This search looks for a crystal with a bulk modulus of 38.5 GPa, within 7.0 GPa, among 8 crystals of two elements. Each candidate is calculated separately with PBEsol as implemented in VASP.

The candidates and their volume per atom, known from earlier calculations, are as follows.

```
candidate           volume per atom (Å³)
Al4Ag (I4/mmm)                    16.210
SiSb2 (Pa-3)                      24.337
LaCl3 (P6_3/m)                    25.746
BeS2 (Cccm)                       20.620
AlRu (P2_13)                      13.715
Al3Cu5 (Cmmm)                     12.425
Ru3Ge (Cu3Au type)                13.617
Be5Au (F-43m)                      9.336
```

Among crystals of two elements, a larger volume per atom has in earlier results mostly gone with a lower bulk modulus, and the choice is made accordingly. Starting with Be5Au, the calculated bulk modulus is 146.2 GPa. As the result lies above the target, AlRu is chosen next for its larger volume per atom of 13.715 Å³. It yields 204.8 GPa. For AlRu, the result departs from the target instead of approaching it. This indicates that the volume per atom does not account for everything. The search continues nonetheless. Since the value exceeds the target, the search moves to a larger volume per atom and takes LaCl3 (25.746 Å³). Its result is 36.3 GPa. This lies within the tolerance, which identifies this crystal as the one sought.